# Finding the biaxial strain in the (0001) plane that gives Al3In2P5 (R3m) a chosen in-plane stress

The aim here is to find the biaxial strain in the (0001) plane at which the in-plane stress of Al3In2P5 (R3m) reaches -1.7 GPa, to within 0.3 GPa. This was done with calculations using PET-MAD-S 1.6 in UPET 0.3.1. The calculations were limited to the settings -2, -1, +1 and +2 %. Any answer therefore refers to one of these values rather than to a point in between.

The first run, at +2 %, gives 3.1 GPa.

It is known that more stretching needs more tensile stress. As the result up to this point was too high, this pointed towards -1 %, which gave -1.6 GPa.

Since this is within the tolerance, the search stopped at this point, having taken two runs.